Question: which of the 14 crystals of two elements has a density of 6.706 g/cm³, within 0.200 g/cm³? I calculate the density with PBEint in GPAW 26.7.0, one candidate at a time.

The mean atomic mass is already known for every candidate:

| candidate | structure | mean atomic mass (u) |
|---|---|---|
| SnSe2 | CdI2 type | 92 |
| MoSe2 | P6_3/mmc | 85 |
| ZnS | wurtzite | 49 |
| LiF | rock salt | 13 |
| SnO2 | P4_2/mnm | 50 |
| AlN | wurtzite | 20 |
| CuO | NiAs type | 40 |
| GaN | wurtzite | 42 |
| AlNi | CsCl type | 43 |
| PtSe2 | CdI2 type | 118 |
| SiC | wurtzite | 20 |
| GaP | wurtzite | 50 |
| GaAs | wurtzite | 72 |
| HfS2 | CdI2 type | 81 |

My choice follows earlier results for crystals of two elements, in which a higher mean atomic mass mostly came with a higher density.

Run 1 is PtSe2, giving 9.697 g/cm³. Too high, so next a crystal with a lower mean atomic mass: GaAs, at 72 u. It gives 5.156 g/cm³. A straight line through the last two results puts the target at a mean atomic mass of about 88 u. Of the candidates left, MoSe2 is nearest (85 u), and it gives 6.579 g/cm³. This is the crystal I was looking for, and the search ends after three runs.